## Tuning the volume per atom of NiSe (NiAs type) by biaxial strain in the (0001) plane

At what biaxial strain in the (0001) plane does NiSe (NiAs type) have a volume per atom of 14.48 Å³, to within 0.03 Å³? I find out with calculations in VASP 6.6.1, using PBEsol. For this question I am restricted to runs at -2, -1, 0, +1 and +2 %.

At +2 % the result is 15.04 Å³. So far the result is too high. It is known that stretching a crystal usually gives it more volume. This points me to +1 %, and that run gives 14.88 Å³. The change was in the right direction but too small, so I take −1 % next and obtain 14.59 Å³. On a straight line through the last two runs the target lies at about −1.8 %, so I go to −2 %, the nearest setting on offer. It gives 14.46 Å³. This is within the tolerance, so I stop here.